Which share of Al replaced by In brings YAl3N4 (Cmmm) to the wanted lattice parameter b?

The task is to find the share of Al replaced by In that brings the lattice parameter b of YAl3N4 (Cmmm) to 8.9857 Å, within 0.0400 Å. Calculations with PBE in the unnamed plane-wave code answer it. We restrict the search to 0, 33.3, 66.7 and 100 %, since the setup allows runs at these settings only.

At 100 %, the first calculation yields 9.4572 Å. At the outermost setting the first run gives a value that is too high. The remaining candidates all lie on one side, and the next run, with 33.3 %, gives 8.9905 Å. The value is close enough to 8.9857 Å, so no further runs follow.